## Finding the pressure that gives CaZn2O3 (P3m1) a target band gap

Target: a band gap of 3.01 eV for CaZn2O3 (P3m1), within 0.01 eV. I vary the pressure and calculate with HSE06@PBE, using GPAW 26.7.0. Structural relaxation was done separately, with PBEsol. The available settings are 0, 3, 6 and 12 GPa, and nothing in between.

Starting point 12 GPa. Result: 3.14 eV.

I started at one end of the available settings and the value was too high. Every remaining setting lies on one side. With 3 GPa the value is 3.01 eV.

This is close enough to 3.01 eV. The search ends after two runs.